# A target minimum direct gap among crystals that contain hafnium

Which of 13 crystals that contain hafnium has a minimum direct gap of 4.76 eV, within 0.20 eV? We calculate the minimum direct gap candidate by candidate with rev-vdW-DF2 in CP2K 2026.2.

For each candidate, the volume per atom is known from earlier calculations. The table lists these values.

| candidate | volume per atom (Å³) |
|---|---|
| HfPtSe2S2 (P2/m) | 22.01 |
| HfCl4 (P2/c) | 26.60 |
| HfO2 (P4_2/nmc) | 10.88 |
| HfS2 (P4_2/nmc) | 20.12 |
| HfTiC2 (R3m) | 14.47 |
| HfSn3S8 (P-3m1) | 23.05 |
| HfSn2Se3S3 (P3m1) | 24.50 |
| HfO2 (I4_1/amd) | 13.75 |
| SrHfN2 (R-3m) | 14.28 |
| ZrHfO4 (I4_1/a) | 11.12 |
| HfSeS (P-3m1) | 23.58 |
| ZrHfO4 (I-4m2) | 14.22 |
| HfSnO4 (Cmmm) | 12.59 |

Among crystals that contain hafnium, a larger volume per atom has mostly gone together with a smaller minimum direct gap in earlier results, and the search makes use of this.

1. We start with HfSn2Se3S3. The calculation gives 0.83 eV.
2. Since the result is too low, we go to a smaller volume per atom: HfO2 (I4_1/amd), at 13.75 Å³, gives 4.74 eV.

The result lies within the tolerance. We take this crystal as the answer and end the search.